The search covers 11 crystals of space group I4/mmm. For each candidate, VASP 6.6.1 calculates the density with PBEsol. The target is 15.095 g/cm³, with a tolerance of 0.400 g/cm³.

The table below gives the known mean atomic mass of each candidate.

| candidate | mean atomic mass (u) |
|---|---|
| LiAu8 | 175.86 |
| Zr2VN3 | 45.90 |
| Ti3CN2 | 30.60 |
| Na2PdH2 | 30.88 |
| In2Cd | 114.02 |
| NiRu2Si6 | 47.70 |
| LaFe2Pb2 | 133.00 |
| Au3Pd5 | 140.38 |
| Mn3N2 | 38.57 |
| Cd2SnTe3 | 121.05 |
| Sr2Ti2Sb2OF2 | 63.17 |

Earlier results cover crystals of space group I4/mmm. They show that a higher mean atomic mass mostly comes with a higher density. The workflow uses this to pick candidates. The first candidate is Ti3CN2. Its density comes out as 5.353 g/cm³. The value is too low. Au3Pd5 is calculated next, because its mean atomic mass of 140.38 u is higher. The result is 15.132 g/cm³. The target of 15.095 g/cm³ is met by this crystal. The search stops after two runs.